### A crystal with a chosen maximum zone-centre phonon frequency without LO shift among crystals that contain gallium

We search 11 crystals that contain gallium for a maximum zone-centre phonon frequency without LO shift of 186 cm⁻¹, within 20 cm⁻¹, calculating one candidate at a time with MACE-MPA-0 in MACE 0.3.16.

Known from earlier work, the mean nearest-neighbour distance of each candidate is shown below.

```
candidate    structure  mean nearest-neighbour distance (Å)
GaAl3N4           P3m1                               1.9139
Ga5InAs3P3          Pm                               2.4219
AlGa4Sb5          Imm2                               2.6830
GaInSb2           C222                               2.9263
GaInFe2O6        P-3m1                               2.0244
CrGaO3             R3c                               1.9509
Ga7SbAs3N3         R3m                               2.1761
Sr2NbGaO6       P4/mmm                               2.1292
Al2Ga3InN6          Cm                               1.9415
Mn3Ga2Co6Si     I4/mmm                               2.4491
GaB3SbAs3         Pmm2                               2.1863
```

Previous work on crystals that contain gallium shows that their mean nearest-neighbour distances and maximum zone-centre phonon frequencies without LO shift mostly move in opposite directions, which guides the selection.

The calculation for CrGaO3, the first candidate, gives 696 cm⁻¹. Too high. The next candidate should have a larger mean nearest-neighbour distance, so we take AlGa4Sb5 (2.6830 Å). Its result is 284 cm⁻¹. The last two results, joined by a straight line, reach the target at a mean nearest-neighbour distance of about 2.8571 Å. Next comes GaInSb2, the closest left at 2.9263 Å, which gives 122 cm⁻¹. No crystal meeting the condition was found in three runs. Taken together with the guiding rule, the results narrow the wanted mean nearest-neighbour distance to the interval between 2.6830 Å and 2.9263 Å. The untried candidates all lie outside it, so the search ends. The closest value obtained was 122 cm⁻¹, for GaInSb2.